The biaxial strain in the (0001) plane is sought at which the density of Ge4SeS7 (P3m1) comes to 4.103 g/cm³, within 0.006 g/cm³. The density is calculated with PBE+D3(BJ) in GPAW. Only the settings 0, +1, +2 and +3 % are available for calculation.

First result, at 0 %, is 4.183 g/cm³.

The value so far is too high. Since stretching a crystal usually lowers its density, the next setting is +1 %, on the side this indicates. It gives 4.151 g/cm³.

Since the last step did not go far enough, the next run is further on, at +2 %. Result: 4.107 g/cm³.

The result lies within the tolerance around the target 4.103 g/cm³. The search stops after three runs.